# Searching crystals of three elements for a given effective electron mass

I wanted one of 10 crystals of three elements with an effective electron mass of 1.134 mₑ, within 0.010 mₑ. The candidates were calculated one by one with PBEsol in GPAW. For each candidate, the minimum direct gap is already available from earlier calculations:

| candidate | structure | minimum direct gap (eV) |
|---|---|---|
| Zn4S3O | Cm | 0.68 |
| Lu2Si2O7 | Fd-3m | 5.27 |
| RbAgCl2 | P4/mmm | 2.28 |
| Mg2TiO4 | I-42d | 4.28 |
| Mg3Te2S | I-4m2 | 2.04 |
| SrMgSe2 | R-3m | 2.25 |
| LiNbS2 | P6_3/mmc | 1.62 |
| Cs2SnSe3 | C2/m | 1.74 |
| Al3PN2 | Cmc2_1 | 2.49 |
| ScIn2N3 | P3m1 | 0.72 |

What helps here is that, in earlier results for crystals of three elements, a larger minimum direct gap has mostly come with a larger effective electron mass. So the minimum direct gap can guide which one to check. I started with Cs2SnSe3, which gives 0.348 mₑ. That's below the target. Next is Lu2Si2O7, whose minimum direct gap is larger at 5.27 eV, and it gives 1.130 mₑ. This crystal fits 1.134 mₑ, which means the search is over after two runs.